**A wanted mean nearest-neighbour distance among crystals that contain carbon: search notes**

I look among 10 crystals that contain carbon for one with a mean nearest-neighbour distance of 3.0634 Å, to within 0.0200 Å. Each candidate is calculated in turn with PET-OMat-S in UPET 0.3.1. I already have the mean atomic mass for each of them:

| candidate | structure | mean atomic mass (u) |
|---|---|---|
| MoSiC2 | P6_3mc | 37.01 |
| Ta3Nb2C5 | C2/m | 78.87 |
| Ta5VC2N4 | Cm | 86.31 |
| La5Pb3C | P6_3/mcm | 147.57 |
| Nb3VCN3 | Pmm2 | 47.96 |
| Na2Zn2SeC | P4mm | 44.62 |
| V2CN | P4/mmm | 31.98 |
| TiTaCN | P3m1 | 63.71 |
| Si9C | I-4 | 26.48 |
| Cs2PtC2 | P-3m1 | 96.98 |

My choice follows earlier results for crystals that contain carbon, in which a higher mean atomic mass mostly came with a larger mean nearest-neighbour distance.

The first crystal I calculate is MoSiC2, with a mean nearest-neighbour distance of 1.9294 Å.

That is below the target. I move to a higher mean atomic mass and take La5Pb3C (147.57 u), which gives 3.0722 Å.

This is the crystal I was looking for, and the search ends after two runs.